**Finding a crystal with a chosen ionisation energy among films that contain arsenic**

Which of 8 films that contain arsenic has an ionisation energy of 4.760 eV, within 0.030 eV? The ionisation energy is calculated for one candidate at a time with PBEsol in GPAW. The table below lists the band gap of every candidate, taken from earlier calculations.

| candidate | crystal structure | film | band gap (eV) |
|---|---|---|---|
| ZnGeAsP(11-20) | R3m | 3.9 Å | 1.107 |
| AlAs(110) | zinc blende | 4.0 Å | 1.854 |
| In3SbAsP(010) | Cm | 8.7 Å | 0.986 |
| GaAs(11-20) | wurtzite | 8.0 Å | 1.377 |
| Al2In2BAs5(010) | Cm | 4.0 Å | 1.561 |
| Ga3InAs4(010) | Cm | 6.1 Å | 0.835 |
| Ga3SbAs2(010) | Imm2 | 12.3 Å | 0.546 |
| In3As2N(100) | Imm2 | 8.1 Å | 0.761 |

Among films that contain arsenic, a larger band gap has mostly gone with a higher ionisation energy in earlier results, and the search uses this as a guide. The calculation for Ga3InAs4(010), the first candidate, gives 5.303 eV. Since the value is too high, the search turns to a smaller band gap, choosing Ga3SbAs2(010) (0.546 eV). It gives 4.603 eV. By a linear estimate from the last two results, the target lies near a band gap of 0.611 eV. The closest remaining candidate is In3As2N(100) (0.761 eV), which gives 5.092 eV. The search ended without a match. Judging by the results so far and the rule that guided the search, the wanted crystal should have a band gap between 0.546 eV and 0.761 eV, but none of the untried candidates falls in that range. The closest result was that of Ga3SbAs2(010), at 4.603 eV.